This search looked for the pressure that brought the mean nearest-neighbour distance of In2SeS (P-6m2) to 2.587 Å, within 0.001 Å, using PBE+D3(BJ) calculations in VASP 6.6.1. The settings open to the runs were limited to 0, 0.5, 1 and 1.5 GPa.

The starting point was 0 GPa, where the value came out as 2.598 Å.

The value so far was too high. Since pressure usually brings the atoms closer together, the next run used 1 GPa, which gave 2.587 Å.

This met the target within the tolerance. In all, two runs were made.